Task: find the biaxial strain in the (001) plane at which the volume per atom of SiGe2Sn (Fmm2) reaches 26.8 Å³, within 0.1 Å³. Each run calculates the volume per atom with PET-OMAD-S in UPET. Runs are possible only at 0, +1, +2 and +3 %.

A first run at +3 % yields 27.1 Å³. With the value too high, the search moves toward +2 % because stretching a crystal usually gives it more volume. That run gives 26.8 Å³. The run at +2 % gives 26.8 Å³, which meets the target of 26.8 Å³. The search took two runs.